The task in this entry is to find, among 11 crystals that contain tellurium, one whose density is 6.6 g/cm³ within 0.2 g/cm³. Each candidate is calculated separately with r2SCAN in VASP 6.6.1. The mean atomic mass of each candidate is already known and is listed below.

<table>
<tr><th>candidate</th><th>mean atomic mass (u)</th></tr>
<tr><td>PbTe (CsCl type)</td><td>167.4</td></tr>
<tr><td>Be5Te (P3)</td><td>28.8</td></tr>
<tr><td>Te3S (Cu3Au type)</td><td>103.7</td></tr>
<tr><td>MoTe2 (P6_3/mmc)</td><td>117.0</td></tr>
<tr><td>La3Te4 (I-43d)</td><td>132.4</td></tr>
<tr><td>MgTe (P6_3mc)</td><td>76.0</td></tr>
<tr><td>MgZnTe2 (R3m)</td><td>86.2</td></tr>
<tr><td>HgTe (zinc blende)</td><td>164.1</td></tr>
<tr><td>HgTe (P3_121)</td><td>164.1</td></tr>
<tr><td>GeSb4Te7 (P-3m1)</td><td>121.1</td></tr>
<tr><td>MgTe (wurtzite)</td><td>76.0</td></tr>
</table>

For crystals that contain tellurium, earlier results show that a higher density mostly comes with a higher mean atomic mass. This guides my choice among the candidates.

I start with HgTe (P3_121) and obtain 8.4 g/cm³. Too high. I therefore pick GeSb4Te7, whose mean atomic mass is lower at 121.1 u, and obtain 6.1 g/cm³. The linear estimate through the last two points is a mean atomic mass of 130.4 u. The nearest candidate still open is La3Te4, with 132.4 u. The result is 6.7 g/cm³. This is the crystal I was looking for.